At which biaxial strain in the (0001) plane does HfS2 (CdI2 type) have a volume per atom of 21.83 Å³? A deviation of up to 0.04 Å³ is accepted. The search uses PBE+D3(BJ) calculations run in GPAW. The set of accessible settings is limited to -0.8, 0, +0.8 and +1.6 %.

A first run at 0 % gives 21.56 Å³.

Status: the value is too low. Known relation: stretching a crystal usually gives it more volume. Next setting: +0.8 %. Result: 21.83 Å³.

This matches the target of 21.83 Å³ closely enough. The search ends.